**Screening of crystals of space group I4/mmm by formation energy**

Goal: find among 11 crystals of space group I4/mmm one with a formation energy of -1.7873 eV/atom within 0.0600 eV/atom. Candidates are calculated one after another using PBE in CP2K. For each candidate, the mean nearest-neighbour distance is already known from earlier calculations. The values are:

\begin{tabular}{lr}
\hline
candidate & mean nearest-neighbour distance (Å) \\
\hline
Zr5C2N3 & 2.289 \\
Ni2IrSi6 & 2.377 \\
LaCo2B2 & 2.205 \\
Zr2Pb3O7 & 2.216 \\
CrReW2O12 & 1.852 \\
Al3Mo & 2.691 \\
AlRe2 & 2.641 \\
SrPd2Ge2 & 2.731 \\
Hf3Nb2C5 & 2.269 \\
CsAgO & 2.410 \\
Ta2PbAs2O9 & 2.036 \\
\hline
\end{tabular}

Known trend for crystals of space group I4/mmm: mean nearest-neighbour distance and formation energy mostly rise together. The choice of candidates follows this. First: Hf3Nb2C5. Result: -0.8877 eV/atom. The result is above the target. CrReW2O12 has a smaller mean nearest-neighbour distance (1.852 Å) and is tried next. It gives -1.8420 eV/atom. This crystal fits. The search is complete after two runs.